Which volume per atom brings the pressure of Ru (fcc) to -23.9 GPa, give or take 2.0 GPa? The answer comes from RPBE calculations in the unnamed plane-wave code. Results are available for 13.492, 14.054, 15.179 and 15.742 Å³, and nowhere in between.

A first calculation at 14.054 Å³ yields 0.0 GPa.

It is known that a smaller volume means a higher pressure. With the current value too high, the next setting is 15.742 Å³, and it gives -24.7 GPa.

Since this lies within the tolerance of the target, no further runs are needed.

By interpolation, the setting for exactly -23.9 GPa is about 15.687 Å³.